The aim here is to find the pressure at which the lattice parameter a of InFeCo2 (Heusler) reaches 5.8310 Å, within 0.0040 Å. This is done with calculations using PBEsol in GPAW. No settings other than 0, 3, 6 and 9 GPa can be used in the calculations.

The value at 9 GPa, the first setting tried, is 5.8055 Å. Because pressure usually shortens the lattice parameters, and the value at this point is too low, it makes sense to move to 6 GPa. This run gave 5.8315 Å. This meets the target of 5.8310 Å within the tolerance, and the search ends.